**The biaxial strain in the (0001) plane at which TiSiO4 (P6_3mc) attains a prescribed volume per atom**

This section seeks the biaxial strain in the (0001) plane for which TiSiO4 (P6_3mc) attains a volume per atom of 20.69 Å³, allowing a deviation of 0.01 Å³. The volume per atom is calculated with PBEsol using GPAW 26.7.0. Runs were possible at -0.5, 0, +0.5 and +1 % only, and the discussion below is confined to these settings.

As a starting point, the calculation at 0 % gives 20.77 Å³.

At -0.5 %, the calculation gives 20.68 Å³. This setting was selected because the preceding value was too high and because stretching a crystal usually gives it more volume. This lies within the tolerance, and the search therefore ends after two runs.